Determination of the pressure at which Hg3Sb (Pmmm) attains a specified density

The question considered is which pressure brings the density of Hg3Sb (Pmmm) to 13.15 g/cm³, with a tolerance of 0.07 g/cm³. It is answered by PBEsol calculations in Quantum ESPRESSO. Results exist for the settings 0, 2, 4 and 8 GPa only. Intermediate settings were not computed.

At 2 GPa, the initial calculation yields 12.76 g/cm³. As pressure raises the density, and the value obtained so far was too low, the search continued with 8 GPa. The result was 13.79 g/cm³.

On a straight line through the last two results, the target lies at approximately 4.3 GPa. At 4 GPa, the closest available setting, the value is 13.14 g/cm³. This value lies within the tolerance of the target, and the search stops after three runs.

The table below summarises the runs described above, listed in the sequence in which they were made.

```
pressure (GPa),density (g/cm³)
2,12.76
8,13.79
4,13.14
```